We calculate the band gap of 15 crystals that contain nitrogen one by one with PW91 in FLEUR MaX-R8.1 until one reaches 0.35 eV within 0.08 eV. We use crystal structures that were relaxed beforehand with PBEsol. The table below lists the known mean atomic mass of every candidate.

```
candidate  structure  mean atomic mass (u)
ScBN2          P-4m2                  20.9
TaNbN2         P-6m2                  75.5
YIn2N3          Immm                  60.1
ScGaIn2N4         Cm                  50.0
YScAlN3         I4mm                  33.8
Nb6WC2N5        P3m1                  59.7
Ta2N           P-31m                 125.3
LuScInN3        Imm2                  62.8
GaN         wurtzite                  41.9
GaAlN2          R-3m                  31.2
ZrHfTiN3        P3m1                  59.9
Mn3ZnN         Pm-3m                  48.8
GaInN2        Pmc2_1                  53.1
HfTaN2        P4/mmm                  96.9
CaLi4N2     I4_1/amd                  13.7
```

Earlier results for crystals that contain nitrogen show that those with a higher mean atomic mass mostly have a smaller band gap. This guides the choice of candidates.

We calculate Nb6WC2N5 first and obtain 0.00 eV. This is too low, so we turn to a crystal with a lower mean atomic mass: Mn3ZnN, with 48.8 u, which gives 0.00 eV. The value falls short of the target, so we move to YScAlN3, whose mean atomic mass of 33.8 u is lower. It gives 0.38 eV. The result matches the target within the tolerance, which identifies this crystal as the one sought.